To establish the pressure that gives CdSnO2 (P4/nmm) a lattice parameter c of 7.74 Å (tolerance 0.01 Å), a series of PET-OMat-S+D3(BJ) calculations was performed with UPET. Runs are available at 0, 0.5, 1 and 1.5 GPa and at no other settings.

We began at 0 GPa, which yielded 7.80 Å. The current result was too high, and given that pressure usually shortens the lattice parameters, the appropriate next setting was 0.5 GPa. This run returned 7.74 Å. The result is within the tolerance, and no further runs were needed. In total the search took two runs.